At which pressure does the density of Zn2Al2O5 (P6_3/mmc) reach 4.96 g/cm³, within 0.01 g/cm³? I answer this with rigid-ion Morse calculations in LAMMPS. Runs are possible at 0, 4, 8 and 12 GPa, and at no settings outside this list.

I start at 0 GPa, which gives 4.86 g/cm³. So far the result has been too low. Pressure raises the density, which is why I chose 4 GPa for the next run. The result was 4.95 g/cm³. With that, the target is met and no further runs are needed.